# Biaxial strain in the (001) plane as a handle on the strain normal to the plane of TiO2 (P4_2/mnm)

Here's the question: at which biaxial strain in the (001) plane does the strain normal to the plane of TiO2 (P4_2/mnm) reach 1.017 %, to within 0.100 %? We answer it with r2SCAN calculations in VASP. Here the choice is fixed in advance: a run is possible at -1.5, -0.75, +0.75 and +1.5 % and at no other setting.

Our first run is at -0.75 %, and it returns 0.497 %. So far the result is too low. We know that a crystal that is stretched in a plane usually gets thinner across it. That points us to -1.5 %, which comes out at 1.030 %.

So -1.5 % is our answer, with 1.030 %, found in two runs. An interpolation between the runs gives about -1.482 % as the setting for exactly 1.017 %.